### Selecting from crystals of space group P-6 a crystal with a wanted elastic constant C33

Exercise: which of 12 crystals of space group P-6 has an elastic constant C33 of 247 GPa, within 10 GPa? The elastic constant C33 is calculated with MACE-MPA-0 in MACE, one candidate at a time.

Below, volume per atom for each candidate, taken from earlier calculations.

```
candidate,volume per atom (Å³)
Pd4SiGe,14.99
Si3Pb3N8,14.44
HfMoCN,11.89
Ge3Sn3P2N6,17.78
TaMoN2,10.94
Ti3Pt3Si2Ge,15.22
TaWMoN3,10.79
Co4AgRh,12.88
ScRh6AsP3,14.55
TaIr6SiGe,14.48
Nb3Co3SiGe2,14.02
Co3Pd3Si2Ge,12.93
```

Earlier results for crystals of space group P-6 show volume per atom and elastic constant C33 mostly moving in opposite directions: a larger volume per atom, a lower elastic constant C33. The next candidate is chosen accordingly.

The first candidate is Co4AgRh, with an elastic constant C33 of 283 GPa. The result is above the target, so we move to a larger volume per atom and take Co3Pd3Si2Ge, at 12.93 Å³. Result: 242 GPa. This crystal meets the tolerance and ends the search.